Among 12 crystals that contain tantalum, a crystal with a density of 10.078 g/cm³, within 0.300 g/cm³, was sought. Candidates were calculated one after another with r2SCAN in the unnamed code.

The candidates and their known values of mean atomic mass were as follows.

| candidate | structure | mean atomic mass (u) |
|---|---|---|
| Ta4NbP5 | P-6m2 | 97 |
| TiTaNb2N4 | P3m1 | 59 |
| ZrTa2N3 | P-62m | 83 |
| HfTi2TaN4 | I-4m2 | 64 |
| ZrHfTa2Si2 | Fmm2 | 115 |
| Li2TaVO6 | R-3 | 34 |
| TiTaVC2 | R3m | 61 |
| Ba2ScTaO6 | Fm-3m | 60 |
| ScTaO4 | Pnc2 | 48 |
| Ta3WMo2 | P4/mmm | 153 |
| Hf2TaC2N | P3m1 | 96 |
| Ta5VC6 | P-3m1 | 86 |

The choice of candidates followed earlier results for crystals that contain tantalum, in which a higher mean atomic mass mostly came with a higher density.

ZrHfTa2Si2 was calculated first and gave 11.048 g/cm³.

Since the value was above the target, the search moved to a lower mean atomic mass with Ta4NbP5, at 97 u, which gave 10.187 g/cm³.

This was the crystal that had been looked for, and the search ended.